### Finding the pressure that gives InAgS2 (R-3m) the wanted mean nearest-neighbour distance

Let's find, for InAgS2 (R-3m), the pressure at which the mean nearest-neighbour distance is 2.6787 Å, allowing 0.0060 Å either way. The calculations are done with r2SCAN in the unnamed plane-wave code. Before guessing, remember that the setting can only be 0, 4, 8 and 16 GPa, because those are the runs we are able to do.

The first run, at 4 GPa, gives 2.6461 Å. Here is the reasoning. The value is too low, and pressure usually brings the atoms closer together. Following that, we pick 0 GPa and get 2.6815 Å.

That is within the tolerance, so we stop. Between the runs, an interpolation puts exactly 2.6787 Å at about 0.32 GPa.